Finding the share of Hf replaced by Nb that sets the volume per atom of HfB2 (P6/mmm)

We look for the share of Hf replaced by Nb at which HfB2 (P6/mmm) has a volume per atom of 9.556 Å³. A deviation of up to 0.030 Å³ is accepted. Each run is a PET-OMAD-S calculation with UPET 0.3.1. Runs can be done at 0, 25, 50, 75 and 100 % and nowhere else. Any answer has to come from one of these settings.

Run 1 is at 50 % and gives 9.384 Å³. This is too low. One run does not show which way to go, so we try 100 % next. It gives 9.111 Å³. The last two runs suggest, by a straight line, a setting of about 18 %. The closest we can use is 25 %. It gives 9.553 Å³. We have our setting. 25 % yields 9.553 Å³, within range of 9.556 Å³, after three runs.